Which biaxial strain in the (0001) plane brings the density of Sc2AlGaO6 (P-6m2) to 4.40 g/cm³ within 0.01 g/cm³? Runs with SevenNet-l3i5 in SevenNet answer this. Calculations exist for -3, -2, -1 and 0 % and for no other settings.

We start at 0 %. The result is 4.28 g/cm³. So far the result is too low. We know that stretching a crystal usually lowers its density. This points to -2 %, which gives 4.37 g/cm³.

A linear estimate from the last two runs points to about -2.7 %. We run the nearest setting, -3 %, and get 4.42 g/cm³. No setting meets the target. -3 % and -2 % are neighbours, and the target of 4.40 g/cm³ lies between their results. Neither is within the tolerance. The closest is -3 %, with 4.42 g/cm³. A straight line between the two reaches 4.40 g/cm³ at about -2.6 %.